Among 9 yttrium-doped crystals that contain oxygen, we searched for one with a substitution energy of 2.0 eV, within 0.1 eV, calculating one candidate at a time with MACE 0.3.16 at the MACE-MPA-0 level.

Earlier calculations provide the change in volume per atom for every candidate, as summarized below.

| candidate | crystal structure | defect | change in volume (%) |
|---|---|---|---|
| LaMg2TaO6 | R-3 | Y-doped, cell of 40 atoms | -1.34 |
| La2Ti2O7 | Cmc2_1 | Y-doped, cell of 44 atoms | -0.96 |
| MgZn2O3 | Cm | Y-doped, cell of 36 atoms | 3.15 |
| Zr3HfO8 | P-4m2 | Y-doped, cell of 48 atoms | 1.37 |
| ZrHfO4 | P-4m2 | Y-doped, cell of 24 atoms | 3.39 |
| Ba3Hf2SnO9 | P4/mmm | Y-doped, cell of 30 atoms | -0.91 |
| HfO2 | P4_2/nmc | Y-doped, cell of 24 atoms | 3.07 |
| SrSc2O4 | Cmcm | Y-doped, cell of 42 atoms | -1.38 |
| SrTiO3 | I4/mcm | Y-doped, cell of 40 atoms | 3.81 |

Earlier results for yttrium-doped crystals that contain oxygen show that those with a larger change in volume per atom mostly have a higher substitution energy. This guides the choice among the candidates.

A first calculation for Y-doped La2Ti2O7 gives 0.0 eV.

Being too low, this led us to a candidate with a larger change in volume per atom, namely Y-doped HfO2 (3.07 %), for which the calculation gives 2.0 eV.

After two runs, Y-doped HfO2 yields 2.0 eV, which satisfies the target.